Worked exercise: finding the biaxial strain in the (110) plane that gives BeTe (zinc blende) a chosen mean nearest-neighbour distance

Exercise: find the biaxial strain in the (110) plane for which the mean nearest-neighbour distance of BeTe (zinc blende) equals 2.443 Å to within 0.002 Å. We use PBE+D4, as implemented in VASP. The calculations are limited to the settings 0, +1.2, +2.4 and +3.6 %.

At +2.4 %, the calculation gives 2.440 Å.

Physics helps here: stretching a crystal usually moves its atoms apart. The current value is too low. So we move to +3.6 %. Its result is 2.448 Å.

Look at the neighbouring settings +2.4 % and +3.6 %. Their results bracket 2.443 Å. Both miss the tolerance. The best available choice is +2.4 %, at 2.440 Å. Interpolating linearly gives an estimate of about +2.9 %.